This search sought the biaxial strain in the (001) plane giving Co3Ag (Pmmm) a maximum atomic spin moment of 1.963 μB, within 0.005 μB. All runs used r2SCAN with VASP. The calculations used structures relaxed beforehand with PBEsol. Runs were possible only at -3, -1.5, 0, +1.5 and +3 %.

A first calculation at 0 % returned 1.932 μB. Too low, but one point did not fix the direction. A second run at −1.5 % gave 1.895 μB. A straight line through the last two runs reached the target at about +1.3 %. The nearest available setting, +1.5 %, gave 1.964 μB. The tolerance was met at this point, and the search for 1.963 μB was complete.